At which biaxial strain in the (001) plane does the mean nearest-neighbour distance of BiO2 (C2/c) come to 2.1263 Å, within 0.0007 Å? We find out with PET-MAD-S 1.6 in UPET. The runs exist for 0, +1, +2 and +3 %, and for no other settings.

The search starts at 0 %, with a result of 2.1132 Å. Our current result is too low. Because stretching a crystal usually moves its atoms apart, we choose +2 % next. That run gives 2.1233 Å. The last two runs give a linear estimate of about +2.6 %. We choose +3 %, the closest setting, and find 2.1266 Å. This is close enough. We end the search here.